We seek the biaxial strain in the (0001) plane that brings the volume per atom of Al3In5N8 (P3m1) to 14.29 Å³. The tolerance is 0.03 Å³. Calculations use PET-OMat-S in UPET 0.3.1. Calculations are available only at -1.6, -0.8, 0, +0.8 and +1.6 %.

The search begins at 0 %, with a result of 13.96 Å³. Because stretching a crystal usually gives it more volume, a result that is too low points to +1.6 %. That setting gives 14.28 Å³. It matches the target of 14.29 Å³ within the tolerance. No further runs are needed.